Among 10 crystals that contain iron, which one reaches a density of 8.419 g/cm³, to within 0.300 g/cm³? Candidates are calculated one by one with PBE in VASP. For all candidates the mean atomic mass is known in advance:

```
candidate    structure  mean atomic mass (u)
MnFe2Co2Ni      P4/mmm                  57.2
Mg2CrFe         P4/mmm                  39.1
FeNi7            Fm-3m                  58.3
Al3GaFeNi3        P4mm                  47.8
Fe4P             P-43m                  50.9
Fe3SnPb           R-3m                  98.7
Ga2FeF9          P-3m1                  30.5
FeNi9Pt2          Cmmm                  81.2
Fe2Ni2PdIr3       Pmm2                 114.0
FeNi6Pt           R-3m                  75.4
```

The choice is guided by earlier results for crystals that contain iron. In these, crystals with a higher mean atomic mass mostly also have a higher density.

Starting with FeNi9Pt2, the density is 11.373 g/cm³. That is too high, so the next candidate should have a lower mean atomic mass: FeNi7, with 58.3 u. It gives 8.809 g/cm³. The last two results, on a straight line, call for a mean atomic mass near 54.8 u. MnFe2Co2Ni comes closest with 57.2 u and gives 8.103 g/cm³. Summary after three runs: the search found no crystal. With 8.419 g/cm³ as the target, the search rule and the results in hand place the wanted mean atomic mass between 57.2 u and 58.3 u, and no remaining candidate has a value there. The closest result was 8.103 g/cm³, for MnFe2Co2Ni.